# The strain along [0001] under uniaxial stress that gives ZnO (wurtzite) a chosen mean nearest-neighbour distance

Calculations with LDA, run in SIESTA 5.4.2, were used to find the strain along [0001] under uniaxial stress that brings the mean nearest-neighbour distance of ZnO (wurtzite) to 1.9466 Å, allowing a deviation of 0.0006 Å. For this question the available runs cover -1.5, 0, +1.5 and +3 % only.

Starting at 0 %, the calculation gives 1.9422 Å. The value so far is too low, and since stretching a crystal usually moves its atoms apart, the next setting to try is +1.5 %, which gives 1.9449 Å. A straight line through the last two runs reaches the target at about +2.4 %. The nearest available setting is +3 %, which gives 1.9479 Å. This search does not end in a match. The results for the neighbouring settings +1.5 % and +3 % lie on either side of the target of 1.9466 Å, each outside the tolerance. The nearer is +3 % at 1.9479 Å. By linear interpolation, the target corresponds to about +2.4 %.